Which of the crystals of space group P4mm that contain oxygen has the wanted band gap

We have 8 crystals of space group P4mm that contain oxygen and want one whose band gap is 1.617 eV, plus or minus 0.020 eV. One candidate at a time, we calculate it with PBEsol in FLEUR. One thing to keep in mind: the structures were relaxed beforehand with a different method, HSE06.

Here's the mean atomic mass of each candidate, known before we start.

\begin{tabular}{lr}
\hline
candidate & mean atomic mass (u) \\
\hline
PbTiO3 & 61 \\
BaTiO3 & 47 \\
SrTaNO2 & 63 \\
CaNbNO2 & 36 \\
BaTi2PbO6 & 54 \\
CaTaNO2 & 53 \\
BaTaNO2 & 73 \\
BaNbNO2 & 55 \\
\hline
\end{tabular}

So for crystals of space group P4mm that contain oxygen, the earlier results suggest a rule: when the mean atomic mass is higher, the band gap is mostly smaller. We use that to pick candidates.

For the first run we take BaNbNO2 and get 1.455 eV. The value is below the target, so we move to BaTiO3, with its lower mean atomic mass of 47 u. It gives 1.851 eV. Fitting a straight line through the last two results gives a mean atomic mass near 52 u. We pick CaTaNO2, at 53 u, the nearest one left, and get 1.828 eV. The value is above the target, so we move to BaTi2PbO6, with its higher mean atomic mass of 54 u. It gives 1.720 eV. Think of it as an interval on the number line, from 54 u to 55 u. That's where the mean atomic mass ought to be, given the results and the rule behind the search. Every untried candidate lies outside it. The nearest point we actually reached is BaTi2PbO6, at 1.720 eV, so the search ends there.